Which of 10 crystals that contain gallium has an effective electron mass of 0.48 mₑ, within 0.02 mₑ? The effective electron mass is calculated for one candidate at a time with LDA in CP2K. Earlier calculations give the band gap of each candidate, as listed below.

| candidate | structure | band gap (eV) |
|---|---|---|
| GaAg2BSe3S | P1 | 1.0 |
| AlGaCu2O4 | P2/m | 1.5 |
| Ga4N3F3 | C2 | 1.3 |
| Y2GaInN4 | Pm | 0.7 |
| AlGa4InAs6 | Cm | 0.5 |
| Al4GaIn3As8 | Amm2 | 0.8 |
| ScGaN2 | R-3m | 1.4 |
| Sc2GaInN4 | Pm | 1.7 |
| YGaO3 | R3c | 3.9 |
| Ga4AsP3 | R3m | 1.2 |

Earlier results for crystals that contain gallium show that those with a larger band gap mostly have a larger effective electron mass. This guides the choice of the next candidate.

The search starts with AlGaCu2O4, whose effective electron mass comes out as 0.57 mₑ.

Too high, so GaAg2BSe3S is tried next, with a smaller band gap of 1.0 eV. Its result is 0.13 mₑ.

On a straight line through the two latest results, the target corresponds to a band gap near 1.4 eV. Next is ScGaN2, the closest of those left at 1.4 eV. It gives 0.49 mₑ.

With this result the target is met, and the search among the crystals is complete.